The task is to find a crystal with an ionisation energy of 4.906 eV, within 0.080 eV, among 13 films with (010) faces. Calculations run one by one with PBEsol in VASP 6.6.1.

Earlier calculations give the band gap for every candidate. These values are listed here.

```
candidate      crystal structure    film  band gap (eV)
CdAs(010)                   Pbca   3.9 Å           0.84
CuBiS2(010)                 Pnma   9.7 Å           0.50
NbNO(010)                 P2_1/c   5.0 Å           0.94
Al5As3P2(010)                 Cm   7.9 Å           1.14
Cs2RbKS6(010)                 Cm  15.3 Å           1.39
GaAlAs2(010)                  Cm  10.1 Å           0.68
PbSO3(010)                P2_1/m   8.0 Å           2.56
Al2Se3(010)                   Cc  10.0 Å           1.75
KSeCN(010)                  Pbcm  13.4 Å           3.62
ZnWO4(010)                  P2/c  11.4 Å           2.95
MgCd2Te3(010)               Imm2   6.9 Å           1.80
GeSnTeSe(010)                 Cm  10.4 Å           0.47
LaAsTe(010)                 Pnma   8.3 Å           0.47
```

Among films with (010) faces, a larger band gap mostly goes with a higher ionisation energy. This is known from earlier results. The search uses it to pick candidates.

Al5As3P2(010) is calculated first. It gives 5.537 eV. Too high. So the next pick has a smaller band gap. GeSnTeSe(010), with 0.47 eV, gives 4.578 eV. Drawing a straight line through the last two results gives a band gap of about 0.70 eV. GaAlAs2(010), at 0.68 eV, is the nearest candidate left. Its result is 5.146 eV. Linear estimate from the last two results: band gap of about 0.59 eV. Nearest remaining candidate: CuBiS2(010), 0.50 eV. Result: 4.785 eV. Search closed with no hit. Lower bound on band gap: 0.50 eV. Upper bound: 0.68 eV. Both come from the results so far and the rule behind the search. The untried candidates all lie outside these bounds. Nearest result: CuBiS2(010), 4.785 eV.